### Screening crystals that contain hafnium by transverse speed of sound: a guide for beginners

In this example we have 12 crystals that contain hafnium and want to find one whose transverse speed of sound is 3.97 km/s, within 0.07 km/s. The transverse speed of sound is calculated for one candidate at a time, using PET-MAD-S 1.6 in UPET 0.3.1. We already know the mean atomic mass for all candidates, and it is listed below.

\begin{tabular}{lrr}
\hline
candidate & structure & mean atomic mass (u) \\
\hline
HfTiNbN3 & P3m1 & 60.2 \\
Zr3HfSi8 & P-1 & 56.4 \\
HfVCN & R3m & 63.9 \\
Hf2Ge3SnN8 & Pm & 57.5 \\
HfPdGe2 & P4/mmm & 107.5 \\
ZrHf2NbN4 & P-6m2 & 74.6 \\
ZrHf2AsC & R3m & 107.0 \\
HfTiVN3 & P-3m1 & 53.2 \\
Hf3Ti2MoN6 & P-62m & 67.6 \\
HfTa2NbN4 & Cmmm & 86.2 \\
Hf2Nb3N5 & R-3m & 70.6 \\
Hf3CdN4 & Pm-3m & 88.0 \\
\hline
\end{tabular}

For crystals that contain hafnium, earlier results suggest that a higher mean atomic mass usually goes together with a lower transverse speed of sound. This gives us a useful hint about which candidate to try next.

1. To get started, we calculate HfTa2NbN4 and obtain 2.62 km/s.
2. The result is too low. Following our rule, we turn to HfTiVN3, which has a lower mean atomic mass of 53.2 u, and obtain 3.99 km/s.

This crystal therefore meets the target of 3.97 km/s within the tolerance, and the search stops after two runs.